Using VASP with r2SCAN, 12 crystals that contain tin are screened one at a time for a volume per atom of 30.7 Å³, within 0.8 Å³.

Each candidate's mean atomic mass is available beforehand, as listed here.

| candidate | structure | mean atomic mass (u) |
|---|---|---|
| MgCdGeSnO6 | R3 | 42 |
| GeSn3Se4 | R3m | 93 |
| CaGeSn2O6 | P4/mmm | 45 |
| Sn2SeS | R-3m | 87 |
| TiSnBr6 | Fm-3m | 81 |
| Si4Ge3Sn | Pmm2 | 56 |
| HfSnO4 | R-3m | 60 |
| SnPb4Te3S2 | R-3m | 139 |
| BeCu2SnSe4 | Ama2 | 71 |
| Sn5Pb3 | C222 | 152 |
| Mg2SnO4 | spinel | 33 |
| BaSnO3 | R-3 | 61 |

Among crystals that contain tin, a higher mean atomic mass has mostly gone with a larger volume per atom in earlier results, and the search uses this as a guide.

Starting with BeCu2SnSe4 gives a volume per atom of 21.7 Å³.

Too low. Moving to a higher mean atomic mass, the next candidate is GeSn3Se4 (93 u), which gives 27.1 Å³.

Next, SnPb4Te3S2, picked for its higher mean atomic mass of 139 u because the last value was too low. It returns 30.9 Å³.

This is the crystal the search was looking for, so it ends here.